**Screening crystals that contain gallium for a target minimum direct gap**

The target was a minimum direct gap of 2.213 eV, within 0.080 eV, and the candidates were 15 crystals that contain gallium. I calculated them one at a time with PBE in CP2K.

Values of mean nearest-neighbour distance for all candidates were available from earlier calculations, as follows:

\begin{tabular}{lrr}
\hline
candidate & structure & mean nearest-neighbour distance (Å) \\
\hline
YGaP2 & P-4m2 & 2.5141 \\
Ga2In2AsP3 & Cm & 2.4557 \\
YGaN2 & Cm & 2.0409 \\
Al2GaInAs3P & Pm & 2.4675 \\
GaAlAs2 & Pmc2\_1 & 2.4859 \\
Ga2InBN4 & Cm & 1.7997 \\
YGa2InO6 & R3 & 2.0667 \\
ScAl2GaN4 & R-3m & 2.0992 \\
Al3GaSb4 & P3m1 & 2.6962 \\
AlGa2N3 & P-3m1 & 2.0965 \\
Al2Ga3InP6 & Cm & 2.3958 \\
SrLi3GaTe4 & P-43m & 2.7973 \\
LuGaIn2O6 & P-6m2 & 2.0966 \\
AlGa3P4 & P-43m & 2.3836 \\
Ga2TeS2 & I4\_1md & 2.3827 \\
\hline
\end{tabular}

I relied on a trend seen in earlier results for crystals that contain gallium: a larger mean nearest-neighbour distance mostly came with a smaller minimum direct gap.

The search began with SrLi3GaTe4, for which I got 0.493 eV. The result was below the target, so the next candidate needed a smaller mean nearest-neighbour distance. I chose ScAl2GaN4 (2.0992 Å), which gave 2.204 eV. Since that was close enough to 2.213 eV, this crystal was the one sought.